Surface energy of films with (11-20) faces and selection of a candidate

A crystal with a surface energy of 2.233 J/m², within a tolerance of 0.080 J/m², is sought among 13 films with (11-20) faces. Calculations are performed one crystal at a time, with PBE in the unnamed plane-wave code.

The mean nearest-neighbour distance of each candidate is known from earlier calculations and is listed below.

```
candidate,crystal structure,film,mean nearest-neighbour distance (Å)
Si3GeSnC3(11-20),P3m1,8.5 Å,1.959
ZnCdSe2(11-20),R3m,4.2 Å,2.454
HgZnTe2(11-20),R3m,4.5 Å,2.654
Al3In2Sb5(11-20),R3m,4.5 Å,2.686
CoAgO2(11-20),P6_3/mmc,7.2 Å,1.931
WSi3C4(11-20),P3m1,7.8 Å,1.860
In4P3N(11-20),R3m,8.1 Å,2.395
CeZnAgAs2(11-20),P3m1,6.5 Å,2.619
MgZnCdO3(11-20),P3m1,9.4 Å,2.034
ZrHf(11-20),WC type,6.4 Å,3.017
ZrTaN2(11-20),P-6m2,6.1 Å,2.096
TiNb3N4(11-20),P-6m2,5.9 Å,2.080
CuInS2(11-20),P6_3/mmc,5.9 Å,2.273
```

Earlier results for films with (11-20) faces show that those with a larger mean nearest-neighbour distance mostly have a lower surface energy. This is used to guide the choice of candidates.

1. Starting with Si3GeSnC3(11-20), a value of 0.869 J/m² was obtained.
2. Being below the target, the result points to a smaller mean nearest-neighbour distance. For WSi3C4(11-20) (mean nearest-neighbour distance 1.860 Å), the calculation gave 2.291 J/m².

This is within the tolerance of the target, so this crystal is the one sought, and the search was ended after two runs.